Among 16 films with (010) faces, the aim was an ionisation energy of 5.74 eV to within 0.10 eV. Each candidate was calculated in turn with HSE06@PBE in GPAW 26.7.0. Before these calculations, the crystal structures were relaxed with PBE.

From earlier calculations, the candidates had the following values of band gap:

```
candidate         crystal structure                    film  band gap (eV)
SiGe5(010)                     Imm2        18.1 Å, H-capped            1.0
Ga3InN4(010)                     Cm                   5.0 Å            1.8
ZnGeN2(010)                  Pna2_1                   9.7 Å            2.8
AlGa5As6(010)                    Cm                   6.1 Å            0.9
Zn4TeSeS2(010)                   Cm                   8.1 Å            3.0
LiPbIO(010)                    C2/m                   6.1 Å            3.7
AlBN2(010)                       Cm                   6.7 Å            3.2
HfGeO4(010)                    Cmmm                   6.7 Å            3.7
Al4As3P(010)                     Cm                   8.0 Å            1.9
Ag2O3(010)                     Fdd2                  13.0 Å            1.2
ZrHfO4(010)                       –  10 Å, O at the surface            5.1
Zn3HgS4(010)                     Cm                   3.9 Å            3.6
Al4SbAsP2(010)                   Cm                   8.1 Å            1.8
Zn3CdHg2Se6(010)                 Cm                   6.3 Å            2.1
LuTaO4(010)                    C2/c                   5.4 Å            5.7
ZnCdHgTe3(010)                 Imm2                   4.6 Å            2.3
```

The choice was guided by earlier results for films with (010) faces: a larger band gap mostly went with a higher ionisation energy.

The ionisation energy of LiPbIO(010), the first candidate, was 6.34 eV. Too high: the next choice was Zn4TeSeS2(010), whose band gap was smaller at 3.0 eV. The result was 6.38 eV. For Zn4TeSeS2(010), the value went the wrong way, which showed that the band gap was not the only factor. We carried on. Since the result was too high, we chose ZnCdHgTe3(010), with a smaller band gap of 2.3 eV. It gave 5.67 eV. After three runs, ZnCdHgTe3(010) gave 5.67 eV and met the target.